### Finding the biaxial strain in the (111) plane that gives CoSi2 (fluorite) the wanted volume per atom

For CoSi2 (fluorite), the task is to tune the biaxial strain in the (111) plane until the volume per atom is 12.27 Å³ to within 0.02 Å³. The calculations were done with PBEsol in Quantum ESPRESSO. Only -2.25, -1.5, -0.75 and 0 % are available as settings for the runs, so intermediate values can't be checked directly.

I started at 0 % and got 12.49 Å³.

The value so far is too high. Since stretching a crystal usually gives it more volume, the next setting to try is −0.75 %, which gave 12.37 Å³.

From the last two runs, a linear estimate gives about −1.37 %. The next run is at −1.5 %, the closest setting available, and it gives 12.26 Å³.

This one is inside the tolerance, which ends the search.